For Al2O3 (R-3c), runs with rigid-ion Morse in LAMMPS search for the pressure that brings the maximum zone-centre phonon frequency without LO shift to 964.49 cm⁻¹, within 3.00 cm⁻¹. Runs are possible only at 0, 5, 10 and 15 GPa.

At 0 GPa, the first run gives 925.82 cm⁻¹. Too low: that was the outcome of the first run, made at the end of the available range. With the search now confined to one side, 5 GPa is tried next and gives 945.02 cm⁻¹.

Following a straight line through the last two runs leads to about 10.1 GPa. At 10 GPa, nearest to that, the result is 963.24 cm⁻¹. The target of 964.49 cm⁻¹ is met within the tolerance, and the search is complete after three runs.